**Target net spin moment per atom among crystals that contain iron**

Which of 13 crystals that contain iron has a net spin moment per atom of 0.61 μB, within 0.08 μB? The net spin moment per atom is calculated with PBEsol in SIESTA 5.4.2, one candidate at a time. The density of states near the Fermi level of each candidate is known from earlier calculations and is listed below.

| candidate | DOS within 0.2 eV of the Fermi level (states/eV per atom) |
|---|---|
| In8CdFe (C222) | 0.6 |
| Fe2RuBiO6 (R3) | 0.5 |
| AlFeCoNi (P4mm) | 0.9 |
| FePtB2 (I-4m2) | 0.6 |
| Sr2MnFeO6 (P4/mmm) | 0.3 |
| FeRuSb2O6 (C2/m) | 0.7 |
| Fe3Pt (P4/mmm) | 0.9 |
| Ca2FeCl2O2 (I4/mmm) | 0.2 |
| Fe6CoNi (Amm2) | 0.8 |
| Fe2CoNi (R-3m) | 1.2 |
| LaFeO3 (cubic perovskite) | 0.4 |
| Fe5Ni3Pt2 (P4/mmm) | 0.7 |
| CsFe2SiAs (I4mm) | 0.8 |

As a guide, earlier data on crystals that contain iron show that the net spin moment per atom is mostly larger for those whose density of states near the Fermi level is higher.

The first candidate is Ca2FeCl2O2, with a calculated net spin moment per atom of 0.46 μB.

Since the value falls short of the target, a crystal with a higher density of states near the Fermi level is chosen next. This is Sr2MnFeO6, at 0.3 states/eV per atom, which gives 0.67 μB.

This matches the target within the tolerance, so this crystal is the one sought.